The question is at which biaxial strain in the (0001) plane the minimum direct gap of AlGa2InSe4 (P3m1) reaches 1.844 eV, within 0.050 eV. I answered it with HSE06@PBE calculations in GPAW. Structure relaxation was done earlier, with PBE+D3(BJ). Runs are possible only at -2, -1, 0, +1 and +2 %.

Starting at 0 % gives 1.570 eV. Too low. One point does not tell which way to move, so the next run is at +2 % and gives 1.107 eV. The last two runs give a linear estimate of about -1.2 %. The next run is at -1 %, the nearest setting, and gives 1.809 eV. That is close enough to 1.844 eV, so no further runs are needed.